We look for the biaxial strain in the (0001) plane at which the band gap of HfS2 (CdI2 type) reaches 0.770 eV, within 0.006 eV, using PBE+D3(BJ) in GPAW. Runs can only be done at -1, -0.5, 0, +0.5 and +1 %.

We start at 0 % and obtain 0.833 eV. The value is above the target. With only one point, the direction is unclear, so we try -1 % and get 0.774 eV. The target of 0.770 eV is thus met within the tolerance after two runs.